Protocol: the biaxial strain in the (001) plane needed for a target density of Si4Ge3Sn3 (Imm2)

The question is at which biaxial strain in the (001) plane the density of Si4Ge3Sn3 (Imm2) reaches 4.55 g/cm³, within 0.01 g/cm³. I answer it with MACE-MPA-0 calculations in MACE. The set of settings I can compute is fixed to -1.5, -0.75, 0, +0.75 and +1.5 %, and no other setting can be checked.

My first calculation is at 0 %, with a result of 4.52 g/cm³. So far the value is too low. It is known that stretching a crystal usually lowers its density. I therefore choose -0.75 % as the next setting and obtain 4.55 g/cm³. With this the target is met, and I close the search after two runs.